### Which of the crystals that contain indium had the wanted formation energy

Which of 10 crystals that contain indium had a formation energy of -0.56 eV/atom, within 0.02 eV/atom? The formation energy was calculated for one candidate at a time with PBEsol in VASP. The table gives the mean atomic mass of each candidate, known in advance.

| candidate | structure | mean atomic mass (u) |
|---|---|---|
| Ga3In5S8 | C2 | 64.98 |
| Al2GaInSbAsP2 | Pm | 62.14 |
| In3SbP2 | C222 | 88.03 |
| In3Ag3Bi2N2 | P4mm | 111.40 |
| Al2InP2N | Imm2 | 40.79 |
| AlGa2InAsP3 | Imm2 | 56.14 |
| GdInCuO4 | I4mm | 57.09 |
| ScGaIn2N4 | I-4 | 50.04 |
| In2CuRh | P4/mmm | 99.02 |
| GaInTeSe | P4_2/mcm | 97.78 |

The choice of candidates drew on a pattern seen earlier in crystals that contain indium: where the mean atomic mass was higher, the formation energy was mostly higher as well. First came Ga3In5S8, and its formation energy turned out to be -0.45 eV/atom. That was too high, so the next candidate had a lower mean atomic mass: Al2GaInSbAsP2, with 62.14 u. It gave -0.25 eV/atom. Al2GaInSbAsP2 went against the rule of thumb and moved the result away from the target. Other factors besides the mean atomic mass were at work, and the search continued. Since the value was above the target, ScGaIn2N4 was tried next, with a lower mean atomic mass of 50.04 u. The result was -0.57 eV/atom. That was close enough to -0.56 eV/atom, so this crystal was the one the search had been looking for. It took three runs.